At what biaxial strain in the (0001) plane does SiO2 (P6_422) have a maximum zone-centre phonon frequency without LO shift of 1162.71 cm⁻¹, within 2.00 cm⁻¹? This is determined by calculation, using PET-MAD-S 1.6 in UPET 0.3.1. Calculations can only be run at the following settings: -1.6, -0.8, 0, +0.8 and +1.6 %.

We began at 0 %, which gives 1152.79 cm⁻¹.
This is too low, and a single run does not show which way to go, so a second run was made at +0.8 %. It gives 1144.69 cm⁻¹.
The last two runs, joined by a straight line, point to about -0.98 %. The run at -0.8 %, the nearest available, gives 1161.46 cm⁻¹.
This meets the target of 1162.71 cm⁻¹ within tolerance. The search is complete after three runs.